The task is to find, among 9 crystals of four elements, one with an effective hole mass of 0.564 mₑ within 0.070 mₑ. The effective hole mass is calculated with PBE+D3(BJ) in Quantum ESPRESSO 7.5, candidate by candidate.

Earlier calculations give the following band gap for the candidates:

```
candidate           band gap (eV)
GaB5Sb3N3 (C2)              0.440
Al8Te2Se3S3 (P3m1)          0.422
AlGaBN3 (P6_3mc)            1.563
Al2Se2BrCl (Pmm2)           1.216
Al2AsPO8 (P222)             3.564
Bi2S2ICl (Pmn2_1)           1.722
AlIn2B3N6 (P-6)             2.054
BiSbTeSe2 (R3m)             0.343
AlB5As3N3 (C2)              0.947
```

In earlier results for crystals of four elements, the effective hole mass is mostly larger where the band gap is larger. This is used to pick candidates. The first calculation, for AlIn2B3N6, gives 2.061 mₑ. Above target. The next candidate, AlB5As3N3, has a smaller band gap of 0.947 eV and gives 0.468 mₑ. A linear estimate from the last two results places the target near a band gap of 1.014 eV. The closest remaining candidate is Al2Se2BrCl, at 1.216 eV, which gives 0.465 mₑ. The result for Al2Se2BrCl runs against the rule of thumb, showing that band gap is not the only factor. We continue. Since the value is too low, we pick AlGaBN3, whose band gap is larger at 1.563 eV. The result is 0.526 mₑ. With the target, 0.564 mₑ, met, this is the crystal sought. The search ends after four runs.